## Screening of crystals of four elements for a set formation energy

The aim is to find, among 10 crystals of four elements, one with a formation energy of −0.47 eV/atom, within 0.07 eV/atom. Candidates are calculated one at a time with PBEsol in the unnamed code. For the candidates, earlier calculations provide the mean nearest-neighbour distance listed here.

| candidate | structure | mean nearest-neighbour distance (Å) |
|---|---|---|
| Zn5TeSe2S2 | Imm2 | 2.41 |
| ScGa2InO6 | P1 | 1.93 |
| Mg8TeSeS6 | Pm | 2.47 |
| AlGa2InSb4 | Pc | 2.67 |
| Cr2GaAuO4 | C2/m | 2.00 |
| Li4NbZn3O8 | R-3m | 2.03 |
| YBi3Se2O4 | Amm2 | 2.45 |
| Cs2BiSbTe4 | C2/m | 3.26 |
| Na2Al3AgO6 | C2/c | 2.04 |
| Al8Cu2PtIr | P422 | 2.54 |

Among crystals of four elements, a larger mean nearest-neighbour distance has mostly gone with a higher formation energy in earlier results. The search uses this as a guide. Mg8TeSeS6 is the first candidate. Its formation energy is −1.31 eV/atom. AlGa2InSb4 follows, as its mean nearest-neighbour distance of 2.67 Å is larger and the last result was too low. The result is −0.09 eV/atom. The last two results, joined by a straight line, suggest a mean nearest-neighbour distance near 2.61 Å. Next is Al8Cu2PtIr (2.54 Å), the closest remaining, with −0.45 eV/atom. With the target of −0.47 eV/atom met within the tolerance, this crystal is the one that was looked for.